## Finding the right thickness of a film with (100) faces for a target ionisation energy of GeO2 (rutile)

For GeO2 (rutile), which thickness of a film with (100) faces brings the ionisation energy to 8.66 eV, give or take 0.01 eV? We find out by running LDA in GPAW 26.7.0. Calculations can be done at 4.4, 6.6, 8.8 and 11 Å and at no other settings.

At 8.8 Å, the first result is 8.73 eV. This lies above the target. To see which way the value moves, we run at 6.6 Å as well and get 8.76 eV.

Wrong direction. Going to the other side, at 11 Å, we get 8.66 eV. This lands close enough to 8.66 eV, and we stop.

Putting it all together, the runs appear below in the sequence they were carried out.

```
thickness (Å)  ionisation energy (eV)
8.8                              8.73
6.6                              8.76
11                               8.66
```